## Pressure as a handle on the density of BiSbTe3 (Cc)

Task: find the pressure at which the density of BiSbTe3 (Cc) reaches 6.85 g/cm³, within 0.03 g/cm³. Each trial is a PBE calculation in VASP. Keep in mind that calculations are possible at 0, 0.5, 1 and 1.5 GPa only.

Starting at 1.5 GPa, the result is 7.14 g/cm³. So far the result is too high, and it is known that pressure raises the density. The search therefore continues with 1 GPa and obtains 7.00 g/cm³. A straight line through the last two runs reaches the target at about 0.46 GPa. The nearest available setting is 0.5 GPa, which gives 6.84 g/cm³. Since this is within the tolerance, no further runs are needed. In total the search took three runs.